## On the choice of biaxial strain in the (001) plane that gives NbSiAs (P4/nmm) a desired Drude plasma energy

For NbSiAs (P4/nmm), the aim is to find the biaxial strain in the (001) plane at which the Drude plasma energy comes to 2.123 eV within 0.009 eV. Calculations with PBEsol, carried out in Quantum ESPRESSO 7.5, settle the matter. The search is confined to the settings -3.6, -2.4, -1.2 and 0 %, since these are the only ones at which a run can be made.

Starting at -3.6 %, one obtains 2.220 eV. The search began at an end of the available settings, where the result proved too high. With every remaining option on the opposite side, the natural next step was -1.2 %, and it produced 2.091 eV. Because the target lies between what -3.6 % and -1.2 % give, a run at the intermediate setting -2.4 % follows, with the result 2.124 eV. That is close enough to 2.123 eV, so no further run is needed.